## Searching crystals that contain platinum for a chosen band gap

We looked among 9 crystals that contain platinum for one whose band gap came to 0.632 eV, within 0.020 eV, calculating one candidate after another with PBE in CP2K. The atomic positions and cells came from an earlier relaxation with rev-vdW-DF2. The known mean atomic mass of the candidates is shown in the following table.

```
candidate	structure	mean atomic mass (u)
PtSO	P3m1	81.0
PtO2	P-3m1	75.7
NiPtO4	P2/m	53.0
HfPtSe2S2	P-3m1	99.3
CrPtTe4	P2/m	126.2
PdPtS4	P2/m	71.6
Ni3PtO8	P-3m1	41.6
Pt2AsPSe6	Cm	97.0
Pt2SnTe6	P-3m1	141.6
```

Earlier results for crystals that contain platinum showed that those with a higher mean atomic mass mostly had a smaller band gap, and this guided the choice. The calculation for PtO2, the first candidate, gave 1.264 eV. Too high, and the search moved to a higher mean atomic mass, choosing CrPtTe4 (126.2 u), which gave 0.000 eV. According to a linear estimate, the target corresponded to a mean atomic mass of about 101.0 u. The best match left was HfPtSe2S2, at 99.3 u, giving 0.321 eV. Since the value was below the target, PtSO was tried next, with a lower mean atomic mass of 81.0 u. The result was 0.622 eV. That was close enough to 0.632 eV, so this crystal was the one the search had been looking for. It took four runs.